Effect of biaxial strain in the (0001) plane on the density of Al3Cu3Ir2 (P3m1), with a target value in view

I search for the biaxial strain in the (0001) plane that brings the density of Al3Cu3Ir2 (P3m1) to 9.517 g/cm³ ± 0.010 g/cm³, calculating with r2SCAN in VASP. The settings I can compute are limited to 0, +0.5, +1 and +1.5 %.

The first run, at +1 %, gives 9.376 g/cm³. So far the result is too low. Because stretching a crystal usually lowers its density, the next run used +0.5 %. It gives 9.446 g/cm³. Fitting a straight line to the last two runs, I expect the target near -0.01 %. The run at 0 %, the nearest option, gives 9.520 g/cm³. It matches the target of 9.517 g/cm³ within the tolerance. Search complete.

For reference, I give the full list of runs in the order in which they were carried out.

| strain (%) | density (g/cm³) |
|---|---|
| 1 | 9.376 |
| 0.5 | 9.446 |
| 0 | 9.520 |